Locating a target density of states near the Fermi level among crystals that contain vanadium

The question is which of 14 crystals that contain vanadium has a density of states near the Fermi level of 1.11 states/eV per atom, within 0.03 states/eV per atom. The density of states near the Fermi level is calculated for one candidate at a time with LDA in SIESTA. Before these calculations, all structures were relaxed with PBEsol.

The following table gives the mean atomic mass of each candidate, which is already known.

| candidate | structure | mean atomic mass (u) |
|---|---|---|
| ScVSn2 | Pmn2_1 | 83 |
| VO2 | P4_2/mnm | 28 |
| BaVO3 | cubic perovskite | 47 |
| VSe | NiAs type | 65 |
| HfVN2 | P-6m2 | 64 |
| TiVC2 | P4/mmm | 31 |
| VSiC2 | R3m | 26 |
| VPd3 | Cu3Au type | 93 |
| Zr2VN3 | Immm | 46 |
| VAu2 | Immm | 148 |
| VWCN | P3m1 | 65 |
| Na2HfVO4 | P4/mmm | 42 |
| TaNbV4 | F-43m | 80 |
| VIr3 | Cu3Au type | 157 |

Guiding the choice is a trend seen in earlier results for crystals that contain vanadium, where a higher mean atomic mass mostly goes with a higher density of states near the Fermi level.

First in line is HfVN2, whose density of states near the Fermi level is 0.59 states/eV per atom. Too low. Next comes VPd3, whose mean atomic mass is higher, at 93 u, and its result is 1.13 states/eV per atom. With this result, the crystal sought has been found.